### Finding the thickness of a film with (100) faces that gives Mg4ZnO5 (C2/m) a desired mean nearest-neighbour distance

This section seeks the thickness of a film with (100) faces at which Mg4ZnO5 (C2/m) attains a mean nearest-neighbour distance of 1.96 Å, to within 0.01 Å, using PBEsol as implemented in the unnamed plane-wave code. Calculations are available only at 4.3, 8.6, 12.9 and 17.2 Å, so the answer can be given only in terms of these settings.

The first run, at 17.2 Å, gives 2.03 Å.

With the first run at one end of the range producing a value that was too high, only settings lying on one side were left to examine. Of these, 8.6 Å came next, and the result was 1.96 Å. With this value inside the tolerance, the search is complete, having taken two runs in total.